Target: a density of 3.548 g/cm³ for C (diamond), within 0.007 g/cm³. Setting: biaxial strain in the (111) plane. Method: non-SCC DFTB in DFTB+. Calculations are available only at -1, -0.5, 0, +0.5 and +1 %.

A first run at -1 % yields 3.577 g/cm³. The value so far is too high. Since stretching a crystal usually lowers its density, the next run uses 0 %. It gives 3.511 g/cm³. A linear estimate from the last two runs gives about -0.56 %. We run at -0.5 %, the closest setting, and obtain 3.544 g/cm³. The target is reached within the tolerance. In total, three runs were made.